Locating a target effective hole mass within crystals that contain yttrium

The question is which of 13 crystals that contain yttrium has an effective hole mass equal to 0.610 mₑ to within 0.060 mₑ. Candidates are calculated one after another with PBEsol, using VASP.

The band gap of each candidate, known from earlier calculations, is listed below.

| candidate | structure | band gap (eV) |
|---|---|---|
| LuYTa2O8 | C2 | 3.9 |
| Y2Al3N5 | R-3m | 0.5 |
| Y2CdSe4 | spinel | 0.5 |
| CsRbY2Cd2N4 | P222 | 0.3 |
| KYSO | P2/m | 2.1 |
| Y3ScIn2N6 | Pmmm | 0.4 |
| YAlN2 | P-6m2 | 0.4 |
| YSc2GaN4 | I4/mmm | 0.4 |
| YHO2 | Pnma | 4.9 |
| Y4ZnN4O | P-43m | 0.3 |
| Y3GeN3O2 | Fmm2 | 2.3 |
| YScB2S6 | R-3 | 1.6 |
| YZnGaO4 | R3m | 2.3 |

In earlier results for crystals that contain yttrium, crystals with a larger band gap mostly also had a larger effective hole mass, and this is used to direct the search.

The search begins with LuYTa2O8, which gives 1.828 mₑ. To lower the result, YScB2S6 is chosen, whose band gap is smaller (1.6 eV). Its value is 0.586 mₑ. The result agrees with the target of 0.610 mₑ within the tolerance. This crystal is therefore the one sought, found after two runs.